## Dependence of the band gap of ZnCdSe2 (P-4m2) on pressure

The question was at which pressure the band gap of ZnCdSe2 (P-4m2) comes to 0.88 eV, within 0.01 eV. We answered it with PBEsol calculations in VASP. Calculations are available only at 0, 2, 4 and 6 GPa.

We started at 6 GPa and obtained 0.95 eV. Starting at the limit of the range, the first run gave too high a value. The remaining settings all lie on one side of it. Of these, 2 GPa comes next. Its run gives 0.81 eV. Drawing a straight line through the last two results gives about 4.0 GPa for the target. The closest setting available, 4 GPa, gave 0.88 eV. This lies within the tolerance of the target value. No further runs are needed.